To find the share of As replaced by P that brings the lattice parameter a of AlAs (zinc blende) to 5.5191 Å (tolerance 0.0100 Å), we ran a series of PBEsol calculations in Quantum ESPRESSO. Within this study, runs can be made at 0, 25, 50, 75 and 100 % and at no other setting.

We started at 0 %, which gives 5.6795 Å.

25 % was tried next, because the first run, made at the end of the range of settings, gave a value that was too high and left candidates on one side only. It gave 5.6251 Å.

From a straight line through the two most recent points, the target lies at roughly 74 %. At 75 %, the closest setting available, we obtain 5.5192 Å.

The result agrees with the target of 5.5191 Å within the tolerance, so the search stopped here.

For completeness, the table below gives every run described above in chronological order.

```
share replaced (%)   a (Å)
0                   5.6795
25                  5.6251
75                  5.5192
```